For TiO2 (rutile), the shear strain between [001] and [100] is varied until the mean nearest-neighbour distance comes within 0.0008 Å of 1.9594 Å, with each setting calculated in Quantum ESPRESSO at the PBE level. Only the settings 0, +1.5, +3 and +4.5 % are available for runs.

At +1.5 %, a value of 1.9537 Å is obtained in the first run. As the value falls short of the target and the direction of change is not yet known, a further run at 0 % is carried out. It yields 1.9590 Å. This result is accepted as within the tolerance, and the search is concluded.